Among 12 crystals that contain oxygen, we want one whose band gap is 2.2 eV, within 0.2 eV. The band gap is calculated for each candidate in turn, with PBEsol+D3(BJ) in Quantum ESPRESSO. All structures used here come from an earlier relaxation with PBEsol. Each candidate's mean atomic mass is known beforehand and is listed here.

```
candidate          mean atomic mass (u)
Si3GeO8 (Pmmm)                    23.74
InGaZnO4 (R3m)                    44.85
MgGa4CdO8 (F-43m)                 38.83
CaCdC2O6 (R-3)                    27.25
KLaO2 (R-3m)                      52.50
SiO2 (rutile)                     20.03
La2S2O (P2_1/c)                   71.59
CsAgO (I4/mmm)                    85.59
SiO2 (C222_1)                     20.03
CsLaAu4O8 (I-4)                   84.84
NaCu3O2 (R-3m)                    40.94
CaMgC2O6 (R-3)                    18.44
```

Earlier results for crystals that contain oxygen show that a higher mean atomic mass mostly goes with a smaller band gap. We use that to guide the choice.

Our first run is on SiO2 (rutile), which gives 5.4 eV. The result is above target, so a higher mean atomic mass is called for. KLaO2 has 52.50 u and comes out at 3.8 eV. A straight line through the last two results puts the target at a mean atomic mass of about 84.97 u. Of the crystals left, CsLaAu4O8 comes nearest, at 84.84 u, and it gives 1.3 eV. From the last two runs, a linear estimate suggests a mean atomic mass near 73.20 u. La2S2O is closest among the rest at 71.59 u, and it comes out at 2.2 eV. The search is done, since this crystal is the match. Total: four runs.